**Target density of states near the Fermi level in crystals of space group P3m1 that contain selenium**

We search 9 crystals of space group P3m1 that contain selenium for a density of states near the Fermi level of 0.568 states/eV per atom, within 0.010 states/eV per atom. One candidate is calculated at a time, with vdW-DF in SIESTA. The crystal structures were relaxed with PBE+D3(BJ) before these calculations. Candidates and their known mean atomic mass:

```
candidate  mean atomic mass (u)
ReWTeSe3                 122.43
TiSeS                     52.97
WSnTe3Se                 127.39
Ti3Te4Se2                 90.22
TaWTe3Se                 137.76
TaWTeSe3                 121.55
ReWTe3Se                 138.64
TiWTeSe3                  99.37
HfTiPtSe6                 99.47
```

The choice follows a trend seen in earlier results for crystals of space group P3m1 that contain selenium. When the mean atomic mass is higher, the density of states near the Fermi level is mostly higher too.

The first candidate is TiWTeSe3. Its density of states near the Fermi level comes out as 0.299 states/eV per atom. This is too low. So a crystal with a higher mean atomic mass is next: ReWTe3Se, with 138.64 u. It gives 0.561 states/eV per atom. This is the crystal the search looked for.